The share of Ti replaced by Hf needed for a given density of TiO2 (P4_2/mnm)

At which share of Ti replaced by Hf does the density of TiO2 (P4_2/mnm) reach 4.3 g/cm³, within 0.3 g/cm³? Calculations with MACE-MPA-0+D3(BJ) in MACE 0.3.16 answer the question. Calculations are available only at 0, 25, 50, 75 and 100 %.

A first run at 50 % yields 7.0 g/cm³. That is too high. To find out which way the value moves, a second run is made at 0 %, and it gives 4.2 g/cm³. The result is within the tolerance, and with that the search is complete after two runs.